The aim of this search is the share of Al replaced by In that brings the volume per atom of AlBN2 (P3m1) to 10.34 Å³ within 0.10 Å³. All runs use PBEsol in VASP. I have set up calculations at 0, 33.3, 66.7 and 100 % only. Settings between these values are not possible.

My first calculation was at 33.3 %. The result is 8.89 Å³. The value is too low so far. With only one point the direction is unknown, so next I calculated at 0 % and got 8.21 Å³. Since the result moved away from the target, I reversed direction to 66.7 %. There the value is 9.62 Å³. I kept going in the same direction, to 100 %, since the last step was not large enough. This gave 10.38 Å³. Since this is within the tolerance, no further runs were needed. From interpolation between the runs, I put the exact point for 10.34 Å³ at about 98.2 %.

The table below lists all the runs I have described so far, in the order I made them.

| share replaced (%) | volume per atom (Å³) |
|---|---|
| 33.3 | 8.89 |
| 0 | 8.21 |
| 66.7 | 9.62 |
| 100 | 10.38 |